Calculations with PET-OMAD-S in UPET, done for one candidate at a time, are used to find which of 12 crystals that contain gallium has a longitudinal speed of sound of 4.57 km/s, within 0.10 km/s.

The table below lists the mean nearest-neighbour distance of each candidate, taken from earlier calculations.

| candidate | structure | mean nearest-neighbour distance (Å) |
|---|---|---|
| Ga2BiP | I-42d | 2.46 |
| GaAuBi2 | P4/mmm | 3.16 |
| AlGaCo2 | Heusler | 2.45 |
| Ga5AsP4 | Cm | 2.36 |
| V2GaBiO8 | P-1 | 1.81 |
| GaIn4Sb5 | R3m | 2.77 |
| ZrGaNi2 | Heusler | 2.61 |
| Ga2HgSe4 | I-4 | 2.46 |
| ScGa2Cu3O6 | C2/m | 1.88 |
| GaBP2 | R3m | 2.07 |
| AlGa2In2Sb5 | C222_1 | 2.69 |
| GaCd3Pt2 | Pn-3m | 2.71 |

In earlier results for crystals that contain gallium, those with a larger mean nearest-neighbour distance were mostly the ones with a lower longitudinal speed of sound. This is used to pick the next candidate.

For GaBP2, the first candidate, the result is 7.16 km/s. Since the result is too high, the next candidate has a larger mean nearest-neighbour distance. GaIn4Sb5, with 2.77 Å, gives 3.51 km/s. Linear estimate from the last two results: a mean nearest-neighbour distance of about 2.57 Å. Nearest among those left is ZrGaNi2 with 2.61 Å. Its result is 4.73 km/s. The last two results, joined by a straight line, point to a mean nearest-neighbour distance of about 2.63 Å. Taking AlGa2In2Sb5 (2.69 Å), the closest remaining, gives 3.73 km/s. Search outcome: the results so far and the rule guiding the search indicate that the wanted crystal should have a mean nearest-neighbour distance between 2.61 Å and 2.69 Å. None of the untried candidates falls in that range. The closest value found was that of ZrGaNi2, at 4.73 km/s, after four runs.